Finding the share of Cd replaced by Zn for a target density in CdTe (rock salt)

This run series determines the share of Cd replaced by Zn at which the density of CdTe (rock salt) reaches 7.416 g/cm³, within 0.020 g/cm³. Each run is a PET-OMAD-S calculation in UPET 0.3.1. The available settings are limited to 0, 25, 50, 75 and 100 %.

The first run is at 50 %. It gives 7.189 g/cm³.

This value is too low. A single run does not show which direction raises it. A second run is therefore made at 0 %. It gives 7.402 g/cm³. The result matches the target of 7.416 g/cm³ within the tolerance. No further runs are needed.